## Target maximum lasting d-shell moment within a set of crystals that contain platinum

Using w2dynamics with PBEsol+DMFT, the maximum lasting d-shell moment is calculated for candidates from 10 crystals that contain platinum, one at a time, until one reaches 1.350 μB within 0.050 μB. Note on method: the structures were relaxed with r2SCAN ahead of, and independently of, the calculations reported here. DMFT describes the paramagnet at 600 K.

The candidates and their maximum instantaneous d-shell moment, as obtained in earlier calculations, are tabulated below.

| candidate | max. instantaneous moment of a d shell (μB) |
|---|---|
| Co2NiPt12 (I4/m) | 1.93 |
| Co2CuPtO4 (P2/m) | 1.11 |
| PtRh3 (Cu3Au type) | 1.32 |
| AgPtMo2 (Pmm2) | 1.78 |
| NiPtSiGe (Pmn2_1) | 0.99 |
| PdPt (P4/mmm) | 0.77 |
| MgNbPt2 (P4/mmm) | 1.73 |
| Pt3Rh (Cu3Au type) | 1.30 |
| NbAl5Pt2 (I4/mmm) | 1.72 |
| Co2Ni4Pt3 (C2/m) | 1.80 |

The choice is guided by earlier results for crystals that contain platinum, in which a larger maximum instantaneous d-shell moment usually accompanies a larger maximum lasting d-shell moment. Starting with AgPtMo2 gives a maximum lasting d-shell moment of 0.133 μB. The result lies below the target. The next choice, Co2NiPt12, has a larger maximum instantaneous d-shell moment of 1.93 μB and gives 1.679 μB. Linear estimate from the last two results: maximum instantaneous d-shell moment about 1.90 μB. Closest remaining candidate: Co2Ni4Pt3, at 1.80 μB. Result: 1.327 μB. This is the crystal that was sought, and the search ends here.